For PbTiO3 (P4mm), the biaxial strain in the (110) plane is to be found at which the minimum direct gap equals 2.288 eV within 0.005 eV. To this end, a series of calculations is performed in ABINIT 10.8.3 with WC. The calculations were performed on crystal structures that had first been relaxed with PBEsol. Runs were possible at 0, +1, +2 and +3 % only, and the discussion below is confined to these settings.

The first calculation, at 0 %, gives 2.227 eV. With the initial run placed at the end of the range and its result lying below the target, every remaining candidate setting lies on a single side. Of these, +2 % is taken next, and it gives 2.323 eV. Drawing a straight line through the two most recent results, the target would be met at approximately +1.3 %. The calculation is therefore made at +1 %, the nearest available setting, and gives 2.291 eV. With this result, the target of 2.288 eV is met within the tolerance, and the search concludes after three runs.

The runs described above are collected in the table below, in the order in which they were carried out.

```
strain (%)  minimum direct gap (eV)
0                             2.227
2                             2.323
1                             2.291
```